A search among crystals of three elements for a crystal with a given volume per atom

The question is which of 11 crystals of three elements has a volume per atom of 16.36 Å³, within 0.40 Å³. We calculate the volume per atom for one candidate at a time, with PBEsol in the unnamed code. For every candidate, the mean atomic mass is known beforehand. It is given in the following table.

```
candidate                 mean atomic mass (u)
Ni3RuSi8 (Pm-3m)                          41.8
GeSnTe2 (Imma)                           111.6
CdGeN2 (Pna2_1)                           53.3
BaMnF6 (R-3m)                             38.3
AlInS3 (R3c)                              47.6
AlCu2Ag (P-3m1)                           65.5
Nb2PbC (P6_3/mmc)                        101.3
YGa4N5 (C2/m)                             43.8
AgAu5Sn6 (P-3m1)                         150.4
NaWO3 (cubic perovskite)                  51.0
TaVO5 (Cmmm)                              44.6
```

Among crystals of three elements, a higher mean atomic mass mostly goes with a larger volume per atom, as earlier results show. We use this to choose which candidate to calculate. We begin with AgAu5Sn6. Result: 22.51 Å³. The result is above the target. We therefore choose a candidate with a lower mean atomic mass, namely GeSnTe2 (111.6 u), and obtain 28.45 Å³. Against expectation, the value for GeSnTe2 moved away from the target. We keep in mind that the mean atomic mass is only a rough guide and carry on. We are above the target and go to a lower mean atomic mass: the calculation for BaMnF6, with a mean atomic mass of 38.3 u, yields 13.59 Å³. A straight line through the two latest points gives a mean atomic mass of about 52.0 u. The nearest candidate left is NaWO3 (51.0 u), which gives 11.64 Å³. NaWO3 does not follow the rule of thumb: its result lies further from the target. This shows that the mean atomic mass is not all that matters. The search continues. We are below the target and go to a higher mean atomic mass: the calculation for Nb2PbC, with a mean atomic mass of 101.3 u, yields 16.15 Å³. This value matches the target of 16.36 Å³, so the crystal is the one sought, and we stop here.